Among 11 crystals that contain strontium, the one with a band gap of 3.7 eV, within 0.2 eV, is sought. Candidates are calculated one after another with r2SCAN, using the unnamed plane-wave code. The candidates and their formation energies, taken from earlier calculations, are as follows.

```
candidate            formation energy (eV/atom)
SrCaTiSnO6 (Pmm2)                       -2.9076
SrGa2 (P6/mmm)                          -0.6049
Ba2SrTi3O9 (Pm)                         -3.4251
Sr3Cu2PbO6 (P-1)                        -1.9718
BaSrHf2O6 (Imm2)                        -3.6405
BaSrZr2O6 (R3m)                         -3.5699
SrBiAsO6 (P312)                         -1.6864
Sr3Ti2RuO9 (P4/mmm)                     -2.9905
SrSnS3 (Pnma)                           -1.3210
BaSrZrPbO6 (Pmm2)                       -2.7237
Sr2ZrSnO6 (Fm-3m)                       -3.0229
```

In selecting candidates, use was made of the observation that crystals that contain strontium with a higher formation energy mostly have a smaller band gap, according to earlier results.

1. Starting with Sr3Ti2RuO9, the calculated value is 0.0 eV.
2. Since the result is too low, BaSrZr2O6 is chosen next for its lower formation energy of -3.5699 eV/atom. Its calculated value is 3.8 eV.

This crystal is therefore the one sought.